At what biaxial strain in the (001) plane does the volume per atom of BN (zinc blende) come to 5.87 Å³, within 0.02 Å³? To find out, calculations were run with PBE in Quantum ESPRESSO. Calculations are available only at the settings -2, -1, 0, +1 and +2 %.

The search begins at 0 %, where the result is 5.95 Å³. At this stage the value was too high. It is known that stretching a crystal usually gives it more volume. The search therefore turned to −2 %, and the result was 5.76 Å³. From the last two runs, a linear estimate puts the target at roughly −0.8 %. At −1 %, the nearest setting available, the result is 5.86 Å³. This is close enough to the target of 5.87 Å³, and the search stops.

All of the runs described so far are collected in the following table in the order in which they were made.

\begin{tabular}{lr}
\hline
strain (\%) & volume per atom (Å³) \\
\hline
0 & 5.95 \\
-2 & 5.76 \\
-1 & 5.86 \\
\hline
\end{tabular}